We seek, among 14 films that contain sulfur, one with an ionisation energy of 4.786 eV (tolerance 0.060 eV). Candidates are calculated one by one with LDA in VASP 6.6.1.

For reference, earlier calculations provide the band gap of every candidate:

| candidate | crystal structure | film | band gap (eV) |
|---|---|---|---|
| SrPb2S3(001) | – | 9 Å, Pb at the surface | 0.956 |
| AlInS3(10-10) | P6_3/mmc | 10.2 Å | 0.947 |
| Zn3SeS2(100) | Imm2 | 5.7 Å | 2.028 |
| Mg2SeS(11-20) | R3m | 18.2 Å | 2.770 |
| MgZn3CdS5(11-20) | R3m | 3.8 Å | 2.510 |
| Cd5Te4S(11-20) | R3m | 8.9 Å | 1.355 |
| Bi3SbTe4S2(010) | Cm | 8.5 Å | 0.370 |
| SnS2(110) | I-42d | 5.7 Å | 1.703 |
| Ag3AuS2(0001) | R32 | 8.2 Å | 1.030 |
| CdHgSeS(11-20) | P3m1 | 8.4 Å | 1.198 |
| Pb3TeSeS(11-20) | P3m1 | 4.3 Å | 1.410 |
| Zn2GeS4(101) | I-42m | 9.3 Å | 2.520 |
| Ge5Te4S(010) | Cm | 6.1 Å | 0.390 |
| Zn4SeS3(11-20) | P3m1 | 7.6 Å | 2.525 |

For films that contain sulfur, earlier results show the ionisation energy is mostly higher where the band gap is larger. That points the way.

Starting with Ag3AuS2(0001), the calculated ionisation energy is 6.237 eV.

The value is too high. Moving to a smaller band gap, Ge5Te4S(010) (0.390 eV) gives 4.907 eV.

The result is too high, so a crystal with a smaller band gap comes next: Bi3SbTe4S2(010), with a band gap of 0.370 eV. It gives 4.817 eV.

This crystal therefore meets the requirement, which ends the search.